### Tuning of AlN (zinc blende) toward a target density by means of the share of N replaced by P

Runs at different values of the share of N replaced by P were performed with PET-OMat-S in UPET 0.3.1 in order to bring the density of AlN (zinc blende) to 2.321 g/cm³, within 0.040 g/cm³. The set of settings for which runs are possible is limited to 0, 25, 50, 75 and 100 %.

Starting at 50 %, the calculation yields 2.729 g/cm³. The result exceeds the target. The direction of change cannot be inferred from one run alone, so a second run is made at 100 %. It gives 2.304 g/cm³. This is within the tolerance of the target, 2.321 g/cm³, and the search was ended after two runs.